**Selection among crystals that contain iron by density of states near the Fermi level**

The aim is to identify which of 11 crystals that contain iron has a density of states near the Fermi level of 1.04 states/eV per atom, within 0.04 states/eV per atom. The density of states near the Fermi level is calculated for one candidate at a time, using PBE in ABINIT. Prior to these calculations, all structures were relaxed with PBEsol. For all candidates, the mean atomic mass is available in advance. The values are as follows.

| candidate | mean atomic mass (u) |
|---|---|
| MnFe3 (P-6m2) | 55.6 |
| FeRh (CsCl type) | 79.4 |
| FeTe2 (Pnnm) | 103.7 |
| ZnFeTe2 (P-3m1) | 94.1 |
| FeCoNiPt (Pmmm) | 92.1 |
| FeCoN2 (P-4m2) | 35.7 |
| CrFeTe2 (P-3m1) | 90.8 |
| FeSi (rock salt) | 42.0 |
| MnFeTe2 (P-3m1) | 91.5 |
| Fe2Ni (antifluorite) | 56.8 |
| HfFeB (P-62m) | 81.7 |

In earlier results for crystals that contain iron, those with a higher mean atomic mass have mostly shown a lower density of states near the Fermi level. The search makes use of this relation when selecting candidates.

The first candidate is FeSi, whose density of states near the Fermi level comes out as 1.39 states/eV per atom. The target has been exceeded, which calls for a higher mean atomic mass. The next candidate is MnFe3, with 55.6 u, and the result is 1.20 states/eV per atom. As the result is too high, a candidate with a higher mean atomic mass is taken next. For Fe2Ni (56.8 u), the calculation gives 1.06 states/eV per atom. With this result the search is complete after three runs. The crystal matches 1.04 states/eV per atom within the tolerance.